For CsHf2InO6 (P4/mmm), we vary the pressure and calculate the band gap with HSE06@PBE in GPAW 26.7.0 until it meets 1.423 eV, within 0.010 eV. The crystal structures come from a prior relaxation with PBE. For this question, the workflow performs runs at 0, 3, 6 and 9 GPa and at no intermediate setting.

Starting at 0 GPa, the calculation gives 1.279 eV.

The first run uses a setting at the end of the available range and gives a value that is too low. Only settings on one side remain, so the next run uses 6 GPa, which gives 1.430 eV. This value falls within the tolerance, and the search concludes.